For BiSb5Te9 (single layer), we search for the strain along a shortest lattice vector under uniaxial stress that brings the band gap to 0.648 eV. A result within 0.005 eV counts as a match. The method is WC, and the program is GPAW. The relaxation of the structures was done beforehand, with PBE. The runs are limited to 0, +0.5, +1 and +2 %.

At +2 %, the first run gives 0.581 eV. The search started at one end of the range, and the result was too low. That leaves only the settings on one side. I chose +1 % for the next run. The result was 0.634 eV. The direction was right, but the step was too small. A run at 0 %, further along, gives 0.679 eV. A linear estimate from the last two runs gives about +0.69 %. The closest setting we have is +0.5 %. The run there gives 0.657 eV. Between +0.5 % and +1 % there is no other setting. The target of 0.648 eV lies between their results, but neither is within the tolerance. The closest is +0.5 %, with 0.657 eV. A linear estimate gives about +0.70 %.